Exercise: at which share of N replaced by C does the lattice parameter b of TaWN2 (Pmm2) reach 2.9411 Å, within 0.0030 Å? We answer this with calculations using PBEsol in VASP 6.6.1. The runs can be done at 0, 25, 50, 75 and 100 %. No other settings are possible.

We start at 50 %. The result is 2.9213 Å. Too low. With one point we cannot tell which way to move. So we try 0 %. The result is 2.8919 Å. The last two runs define a straight line. On it, the target lies at roughly 84 %. The closest setting we can use is 75 %, which gives 2.9393 Å. The target of 2.9411 Å is reached within the tolerance. The search ends after three runs.

All runs so far are collected in the following table, in order.

| share replaced (%) | b (Å) |
|---|---|
| 50 | 2.9213 |
| 0 | 2.8919 |
| 75 | 2.9393 |